Using VASP 6.6.1 with PBEsol, I looked for the pressure at which the elastic constant C33 of CaCrO4 (I4_1/amd) came to 260 GPa, allowing a deviation of 4 GPa. Runs were possible at 0, 2.5, 5 and 10 GPa and at no other settings.

Starting at 0 GPa, I got 188 GPa. The result from the first run, made at an end setting, was too low. Because no setting existed past that end, the search could only continue in one direction, and 2.5 GPa gave 206 GPa. A linear estimate from the previous two points gave about 10.0 GPa. I ran the nearest available setting, 10 GPa, which gave 259 GPa. The result was within the tolerance, which ended the search after three runs.